Calculations with Stillinger-Weber, performed with LAMMPS, are used to establish at which pressure the lattice parameter b of Zn3CdTe2Se2 (Pm) comes to 4.1795 Å within 0.0020 Å. The settings open to calculation are restricted to 0, 0.5, 1 and 1.5 GPa.

A value of 4.1926 Å results from the first run, at 0 GPa.
Because the current result is too high and pressure usually shortens the lattice parameters, the search proceeds to 1 GPa. The value found there is 4.1735 Å.
A linear estimate from the last two runs places the target at about 0.69 GPa. The run is therefore made at 0.5 GPa, the nearest available setting, and yields 4.1827 Å.
Although the results for the neighbouring settings 0.5 GPa and 1 GPa lie on either side of the target of 4.1795 Å, both fall outside the tolerance. The best available result is therefore that for 0.5 GPa, namely 4.1827 Å. If the result is assumed to vary linearly between 0.5 GPa and 1 GPa, the target corresponds to about 0.67 GPa.